Task: find the thickness of a film with (110) faces that gave InAs (zinc blende) a minimum direct gap of 0.676 eV, to within 0.050 eV. The calculations were done with PBE in PySCF. The calculations started from structures that had been relaxed with PBEsol. The available settings were 4.3, 6.4, 8.6 and 10.7 Å, and no calculations were made between or beyond them.

Starting at 4.3 Å, we found 1.648 eV. With the first run at the end of the available range and its result too high, every remaining candidate lay on one side. We took 8.6 Å next and obtained 0.902 eV. Moving the right way but not far enough, we took a further step to 10.7 Å. It gave 0.693 eV. With the result inside the tolerance around the target of 0.676 eV, the search finished after three runs.